# Finding the share of Ga replaced by Al that gives GaAs (zinc blende) a chosen band gap

For GaAs (zinc blende), I searched for the share of Ga replaced by Al that gives a band gap of 0.49 eV within 0.05 eV, using calculations with PW91 in GPAW 26.7.0. Runs were possible only at 25, 50, 75 and 100 %, so I had to choose from these values.

At 75 %, where I began, the value came out as 1.02 eV. Since the result was too high and a single run did not show the direction, I ran a second calculation at 50 %, which gave 0.84 eV.

I had moved in the right direction but was still short of the target, so my next run was at 25 %, further along. The result was 0.50 eV. That is close enough to the target of 0.49 eV, and the search ended after three runs.